**Density among crystals of space group Pm**

Which of 10 crystals of space group Pm has a density of 7.32 g/cm³, within 0.30 g/cm³? The density is calculated with LAK in VASP, one candidate at a time.

For guidance, here is the known mean atomic mass of each candidate:

```
candidate      mean atomic mass (u)
AlIn3N4                        53.4
Ti2TaNi2Si3                    59.8
Zr3HfSi2Ge2                    81.7
Al3BAs2P2                      37.9
AlIn3Sb4                      107.3
ZrTi3Si4                       43.4
Pd2PtIrSi4                     89.1
Al5Ga2In3As10                  68.4
ZrTa3Si4                       93.3
Al2GaInP4                      45.3
```

Earlier work on crystals of space group Pm links mean atomic mass to density. A higher mean atomic mass mostly comes with a higher density. The choice of candidates follows this. The search begins with Al3BAs2P2. The result is 3.21 g/cm³. Below target. We move to a higher mean atomic mass and calculate Pd2PtIrSi4, at 89.1 u. This gives 9.77 g/cm³. A straight line through the two latest results hits the target at a mean atomic mass of roughly 70.0 u. The best match left is Al5Ga2In3As10 with 68.4 u. Its value is 4.47 g/cm³. A linear estimate from the last two results points to a mean atomic mass of about 79.5 u. The closest candidate left is Zr3HfSi2Ge2, with 81.7 u. Its result is 7.33 g/cm³. This is within the tolerance. The search is complete.